Setting biaxial strain in the (001) plane to reach a chosen in-plane stress in SiGeN2O (Cc)

For SiGeN2O (Cc), the question is which biaxial strain in the (001) plane yields an in-plane stress of 3.4 GPa, within 0.7 GPa. The answer is sought through PBE calculations performed with VASP. Calculations are available only at the following settings: -3, -1.5, +1.5 and +3 %.

Starting at +3 %, the value obtained is 7.9 GPa.

At this stage the result is too high. It is known that more stretching needs more tensile stress. The search therefore moves to +1.5 %, where the value is 3.8 GPa.

This lies within the tolerance, and the search ends here.